Choosing the pressure for a set density in Al2Au (Fm-3m)

At which pressure does the density of Al2Au (Fm-3m) reach 7.70 g/cm³, within 0.03 g/cm³? Calculations with PBE in the unnamed plane-wave code answer this. The available settings are limited to -2, -1, 0, 0.9, 2.1, 4.5, 9, 15, 22.5 and 30 GPa.

At 4.5 GPa, the first calculation gives 7.79 g/cm³. So far the value is too high. It is known that pressure raises the density. This points to 0.9 GPa as the next setting. The result is 7.55 g/cm³. By a straight line through the last two results, the target lies at about 3.15 GPa. The nearest setting available is 2.1 GPa. There the result is 7.63 g/cm³. The search ends without a match. Between the neighbouring settings 2.1 GPa and 4.5 GPa, the results bracket 7.70 g/cm³. Neither is close enough. The best is 2.1 GPa, with 7.63 g/cm³. A straight line puts the target at about 3.15 GPa.